# Matching a set maximum zone-centre phonon frequency without LO shift for Si3Ge5 (P3m1) by varying the strain along [1-100] under uniaxial stress

The maximum zone-centre phonon frequency without LO shift of Si3Ge5 (P3m1) is calculated at several values of strain along [1-100] under uniaxial stress with Tersoff in LAMMPS, until it reaches 497.89 cm⁻¹ to within 0.60 cm⁻¹. Results can only be obtained for 0, +1.2, +2.4 and +3.6 %.

At 0 %, the first calculation gives 499.59 cm⁻¹. With the first result too high at an end of the range, only one side of the settings was left to try. Setting +2.4 % came next and yielded 493.16 cm⁻¹. Since the target falls between the values at 0 % and +2.4 %, +1.2 % is tried next. It gives 496.48 cm⁻¹. Neither 0 % nor +1.2 % gives a result within the tolerance, although the target, 497.89 cm⁻¹, lies between them. The closer of the pair is +1.2 %, at 496.48 cm⁻¹. Interpolating linearly between them gives an estimate of about +0.7 %.